### Finding the biaxial strain in the (001) plane at which Ta3NbC4 (C2/m) reaches a chosen volume per atom

Our question concerns Ta3NbC4 (C2/m): for which biaxial strain in the (001) plane is its volume per atom equal to 11.105 Å³, within a tolerance of 0.020 Å³? We answer it by calculation, using UPET with PET-OMAD-S. The available settings are limited to 0, +1, +2 and +3 %, and the answer must be sought among these.

A first calculation is made at 0 %. The result is 10.965 Å³. The value so far is too low. We know that stretching a crystal usually gives it more volume, so the next setting to try is +1 %. It gives 11.097 Å³. With this result the target is met within the tolerance. In total the search required two runs.